# Finding a crystal with a set maximum zone-centre phonon frequency without LO shift among crystals that contain oxygen

Among 10 crystals that contain oxygen, one with a maximum zone-centre phonon frequency without LO shift of 946 cm⁻¹ is sought. The tolerance is 20 cm⁻¹. Candidates are calculated one after another with PBEsol in VASP. The following table gives the mean nearest-neighbour distance of each candidate. The values come from earlier calculations.

| candidate | structure | mean nearest-neighbour distance (Å) |
|---|---|---|
| WSiO4 | F-43m | 1.6669 |
| SrCrO4 | I4_1/amd | 1.7942 |
| TlSbO3 | R-3 | 2.1155 |
| BaCaTiO4 | I4mm | 2.1193 |
| TaPb2BiO6 | C2/m | 2.1296 |
| YCuTeO | Pmm2 | 2.2636 |
| Al2Si2O7 | Fd-3m | 1.8052 |
| Ba3SeO2 | I4/mmm | 2.7130 |
| K3Mo2IO7 | P6_3/mmc | 2.1378 |
| ScAuO2 | P6_3/mmc | 2.0492 |

Within crystals that contain oxygen, the maximum zone-centre phonon frequency without LO shift is mostly lower where the mean nearest-neighbour distance is larger. This rule from earlier results directs the search.

The first run is for TlSbO3. It gives 635 cm⁻¹. The target is higher than this. A smaller mean nearest-neighbour distance is needed. SrCrO4, with 1.7942 Å, yields 931 cm⁻¹. SrCrO4 meets the target with 931 cm⁻¹. The search took two runs.